A target ionisation energy among films with (001) faces

Which of 10 films with (001) faces has an ionisation energy of 5.2 eV, within 0.2 eV? We calculate the ionisation energy for one candidate at a time, using HSE06@PBE in GPAW 26.7.0. These results rest on structures relaxed with PBEsol, which is another method than the one used here.

The band gap of each candidate has been calculated before. These results are collected below.

| candidate | crystal structure | film | band gap (eV) |
|---|---|---|---|
| PbS(001) | rock salt | 14.8 Å | 1.1 |
| TaAlO4(001) | C2/m | 12.3 Å | 5.8 |
| TlHgSe(001) | – | 7 Å, Tl at the surface | 1.0 |
| SiGe4(001) | C2/m | 8.5 Å, H-capped | 2.0 |
| AlGaInN3(001) | P2_1 | 4.9 Å | 2.4 |
| KClO4(001) | Pnma | 10.9 Å | 7.6 |
| NaSb(001) | P2_1/c | 11.0 Å | 1.3 |
| NbAlO4(001) | C2/m | 12.3 Å | 5.3 |
| YN(001) | rock salt | 4.9 Å | 1.8 |
| HfO2(001) | P4_2/mnm | 4.8 Å | 4.1 |

Among films with (001) faces, a larger band gap has mostly gone with a higher ionisation energy in earlier results. This helps us decide which candidate to try. The search opens with PbS(001), whose ionisation energy turns out to be 4.5 eV. That is too low, so next we pick a crystal with a larger band gap: SiGe4(001), at 2.0 eV. It gives 5.2 eV. The result lies within the tolerance, so we have found the crystal we wanted after two runs.